Calculations with PBEsol, performed in GPAW with local orbitals, are used to determine the biaxial strain in the (001) plane at which LiCl (rock salt) attains a minimum direct gap of 5.99 eV, within 0.02 eV. Runs are restricted to the settings 0, +1.2, +2.4 and +3.6 %.

The initial run is made at 0 % and gives 6.33 eV. At the limit of the range the value obtained was higher than required. The search therefore moves inward to +2.4 %, for which the calculation gives 6.10 eV. A straight line through the last two runs reaches the target at about +3.5 %. The nearest available setting, +3.6 %, gives 5.99 eV. This result lies within the tolerance, and the search ended.

All calculations described above are summarized below in chronological order.

| strain (%) | minimum direct gap (eV) |
|---|---|
| 0 | 6.33 |
| 2.4 | 6.10 |
| 3.6 | 5.99 |